At which strain along [100] under uniaxial stress does the minimum direct gap of TaTlS3 (Pnma) reach 0.749 eV, within 0.005 eV? r2SCAN calculations in VASP answer this. Calculations are available only at 0, +0.75, +1.5 and +2.25 %.

A first calculation at +2.25 % yields 0.844 eV.

Because the first run, at the end of the range, gave too high a value, all remaining candidates lie on one side. The next is +1.5 %, with a result of 0.811 eV.

A linear estimate through the last two points gives about +0.09 %, so the next run is at 0 %. It yields 0.752 eV.

This is within the tolerance of the target, and the search ends after three runs.